## Search among crystals that contain carbon for a given minimum direct gap

Which of 14 crystals that contain carbon has a minimum direct gap within 0.200 eV of 1.015 eV? Candidates are calculated one by one with rev-vdW-DF2 in VASP. Earlier calculations provide the mean nearest-neighbour distance of all candidates. They are collected in the table below.

| candidate | structure | mean nearest-neighbour distance (Å) |
|---|---|---|
| Te2C | Pbcn | 1.9253 |
| B2SeC | P3m1 | 1.7478 |
| GeSiC2 | P-3m1 | 1.8570 |
| B2SeC | R3m | 1.7434 |
| Au2C2SN2O | Pm | 1.4570 |
| Zn3SeC | R32 | 2.1607 |
| Te2C | Cmce | 1.9304 |
| CO | P2_13 | 1.1416 |
| SnC | P-6m2 | 2.0789 |
| Ag2C2SN2O | Pm | 1.4766 |
| Cu2C2SN2O | Pm | 1.4195 |
| CO2 | Cmce | 1.1744 |
| FeTe2C2N2 | C2/m | 1.5291 |
| AuC2N3 | Cmcm | 1.3226 |

The candidates are crystals that contain carbon. For such crystals that contain carbon, earlier results link a larger mean nearest-neighbour distance with a smaller minimum direct gap in most cases. The choice relies on this link. For the first candidate, CO2, the minimum direct gap comes out as 6.868 eV. Above target. Next is Zn3SeC, chosen for its larger mean nearest-neighbour distance (2.1607 Å), with the result 1.025 eV. This is within the tolerance. The search ends after two runs with this crystal.